For 10 crystals of two elements, PBE+D3(BJ) calculations in CP2K determine the elastic constant C44 one crystal at a time until one matches 16.28 GPa within 1.00 GPa.

From earlier calculations, the mean nearest-neighbour distance of every candidate is known:

| candidate | structure | mean nearest-neighbour distance (Å) |
|---|---|---|
| Ba3Ge2 | P4_32_12 | 3.116 |
| Al3Sb | I4/mmm | 2.926 |
| Ba3Si2 | P4_32_12 | 2.999 |
| InP | zinc blende | 2.558 |
| Sb2S3 | R-3m | 2.724 |
| AlP | wurtzite | 2.356 |
| InAs | rock salt | 2.841 |
| LiPb | CsCl type | 3.041 |
| AuSn | NiAs type | 2.839 |
| SnC | zinc blende | 2.198 |

Among crystals of two elements, a larger mean nearest-neighbour distance mostly goes with a lower elastic constant C44, according to earlier results. The search uses this to pick candidates. InP comes first and gives an elastic constant C44 of 42.16 GPa. Too high, so we choose AuSn, whose mean nearest-neighbour distance is larger at 2.839 Å. Its result is 29.70 GPa. That is too high, so the next candidate has a larger mean nearest-neighbour distance: Ba3Si2, at 2.999 Å. It gives 24.13 GPa. Since the value is too high, we move to a larger mean nearest-neighbour distance and calculate LiPb (3.041 Å), which yields 16.19 GPa. That matches the target of 16.28 GPa within the tolerance, and the search ends after four runs.